# Setting the pressure of Ti (hcp) by varying the uniaxial strain along z

At which uniaxial strain along z does the pressure of Ti (hcp) reach -0.7 GPa, within 0.2 GPa? Calculations with PBEsol in the unnamed code answer this. Runs can only be done at -3, -2, -1.5, -1, -0.5, +0.5, +1, +1.5, +2, +2.5 and +3 %. Nothing in between is available.

The first run, at +1.5 %, gives -1.7 GPa. We know that stretching a crystal lowers the pressure in it. With the value so far too low, the next setting to try is +1 %. It gives -1.2 GPa.

A straight line through the two latest runs crosses the target at about +0.50 %. The run at +0.5 %, nearest to this, gives -0.6 GPa. This meets the tolerance, which ends the search after three runs.

For reference, the runs are collected here in the order in which they were carried out.

| strain (%) | pressure (GPa) |
|---|---|
| 1.5 | -1.7 |
| 1 | -1.2 |
| 0.5 | -0.6 |